This study searches for the pressure that brings the lattice parameter c of ZrGeO4 (Cmmm) to 3.071 Å, to within 0.001 Å, using PW91 calculations in Quantum ESPRESSO 7.5. Only the settings 0, 1.5, 3, 4.5 and 6 GPa were available for the runs.

At 0 GPa, the first calculation gives a value of 3.086 Å. At this point the result is too high. It is known that pressure usually shortens the lattice parameters. This points the search toward 1.5 GPa, where the value is 3.081 Å. A linear estimate from the last two results places the target near 4.5 GPa, so the next run is at 4.5 GPa, the closest available setting. It yields 3.071 Å. The value is close enough to the target, and the search ends after three runs.